Finding the strain along [1-100] under uniaxial stress that gives Hf6CN5 (P-3m1) a chosen uniaxial stress

For Hf6CN5 (P-3m1), we want the strain along [1-100] under uniaxial stress that gives a uniaxial stress of -1.85 GPa within 0.40 GPa. Calculations with r2SCAN in VASP settle this. The set of possible settings is limited to -1, -0.5, +0.5 and +1 %.

The first run, at +1 %, gives 3.91 GPa. Because more stretching needs more tensile stress, a value that is too high calls for +0.5 % next. This run gives 1.96 GPa. A straight line through the last two runs reaches the target at about -0.48 %. The nearest available setting is -0.5 %, which gives -2.02 GPa. This result is close enough to -1.85 GPa, so we stop here.